Selection of a crystal with a target bulk modulus from crystals of space group Imm2 that contain tellurium

A bulk modulus of 35.8 GPa, within 0.7 GPa, was sought among 12 crystals of space group Imm2 that contain tellurium by calculating one candidate at a time with MACE-MPA-0 in MACE.

The following table gives the mean nearest-neighbour distance of the candidates, taken from earlier calculations.

```
candidate   mean nearest-neighbour distance (Å)
MgCd3HgTe5                               2.8597
Cd3TeSeS                                 2.6798
Zn2CoTe3                                 2.5922
ZnCd4Te5                                 2.8032
MgZn2TeS2                                2.4539
Zn2CdTeS2                                2.4654
MgCd4Te5                                 2.8555
Zn3TeSeS                                 2.4781
Cd4HgTe5                                 2.8770
MnCd4Te5                                 2.8311
Zn3TeO2                                  2.1301
MnZn2Te3                                 2.7026
```

Among crystals of space group Imm2 that contain tellurium, a larger mean nearest-neighbour distance has been found in earlier results to go mostly with a lower bulk modulus, and the choice of candidates was guided accordingly.

For MnZn2Te3, the first candidate, the calculation gave 40.5 GPa. As the value exceeded the target, ZnCd4Te5, whose mean nearest-neighbour distance is larger at 2.8032 Å, was calculated next and gave 35.5 GPa. The result matches the target of 35.8 GPa, and the search among the crystals was ended.